This section determines the pressure at which the change in volume per atom of InAuI4 (C2/m) reaches -14.387 %, within 0.400 %, using MACE-MPA-0+D3(BJ) calculations in MACE. Runs can be carried out at 1, 2, 3 and 4 GPa, and at no other setting.

A first calculation at 1 GPa yields -6.385 %. The value from the first run, made at the end of the available range, is too high. The search accordingly moves to the settings that remain on one side, beginning with 2 GPa, which gives -9.803 %.

Following a straight line through the two latest results leads to about 3.3 GPa. The nearest setting, 3 GPa, produces -12.182 %. A linear estimate from the last two results places the target near 3.9 GPa. The closest setting available, 4 GPa, yields -14.128 %. This is within the tolerance, and the search ends after four runs.